Finding the thickness of a film with (001) faces that gives Hf2TiN3 (Immm) its target density of states near the Fermi level

The question for Hf2TiN3 (Immm) is at which thickness of a film with (001) faces its density of states near the Fermi level reaches 0.49 states/eV per atom, within 0.01 states/eV per atom. We answer it with PBEsol calculations in Quantum ESPRESSO. We can run the calculations at 4.7, 9.4, 14 and 18.7 Å and at no other settings.

Our first run is at 9.4 Å. It comes out at 0.54 states/eV per atom.

Too high so far. One run is not enough to know which way to go, so a second one at 18.7 Å follows, giving 0.49 states/eV per atom.

The search ends here after two runs: 18.7 Å gives 0.49 states/eV per atom, within tolerance of the target of 0.49 states/eV per atom.